Using r2SCAN in VASP 6.6.1, I searched for the share of Sn replaced by Pb at which SiGeSn (Cm) has a lattice parameter b of 4.181 Å, with a tolerance of 0.004 Å. For this part of the report, the only settings that could be modelled were 0, 25, 50, 75 and 100 %.

At 75 %, the first calculation gives 4.215 Å.

The value is above the target, but with only one result the direction is unclear, so I tried 25 % next, which gives 4.179 Å.

This is close enough to 4.181 Å to meet the tolerance, and so the search ended.

If the runs are interpolated, a value of exactly 4.181 Å would occur at roughly 27.8 %.